One candidate at a time, LDA (VWN) calculations in FLEUR give the density of states near the Fermi level of 16 crystals that contain tungsten until one reaches 0.65 states/eV per atom, within 0.05 states/eV per atom. Structures come from an earlier relaxation with r2SCAN.

Each candidate comes with a known mean atomic mass, as follows:

<table>
<tr><th>candidate</th><th>structure</th><th>mean atomic mass (u)</th></tr>
<tr><td>TiTa2W</td><td>Heusler</td><td>148</td></tr>
<tr><td>TiW</td><td>R-3m</td><td>116</td></tr>
<tr><td>WMo3N4</td><td>P-3m1</td><td>66</td></tr>
<tr><td>VW</td><td>Fd-3m</td><td>117</td></tr>
<tr><td>VW2Si6</td><td>Fmmm</td><td>65</td></tr>
<tr><td>TaW2CN2</td><td>Amm2</td><td>98</td></tr>
<tr><td>PtIrWMo</td><td>Pmm2</td><td>167</td></tr>
<tr><td>HfW2Si6</td><td>C2/m</td><td>79</td></tr>
<tr><td>WSb2</td><td>I4/mcm</td><td>142</td></tr>
<tr><td>WMo</td><td>Cmm2</td><td>140</td></tr>
<tr><td>W3Si5Ge</td><td>Cm</td><td>85</td></tr>
<tr><td>W5Mo2</td><td>Fmmm</td><td>159</td></tr>
<tr><td>TaVW2</td><td>Pmmm</td><td>150</td></tr>
<tr><td>Ti2TaAlW4</td><td>P4/mmm</td><td>130</td></tr>
<tr><td>Hf2VWC4</td><td>C2/m</td><td>80</td></tr>
<tr><td>ReW3</td><td>P4/mmm</td><td>184</td></tr>
</table>

Earlier results for crystals that contain tungsten show that a higher mean atomic mass mostly goes with a higher density of states near the Fermi level. This guides the choice.

The first candidate is WMo. Its density of states near the Fermi level comes out as 0.58 states/eV per atom. Below target, so TiTa2W is chosen for its higher mean atomic mass of 148 u. It yields 1.47 states/eV per atom. A straight line through the last two results puts the target at a mean atomic mass of about 141 u. Closest among those left is WSb2 (142 u), which gives 0.69 states/eV per atom. This is the crystal that was looked for.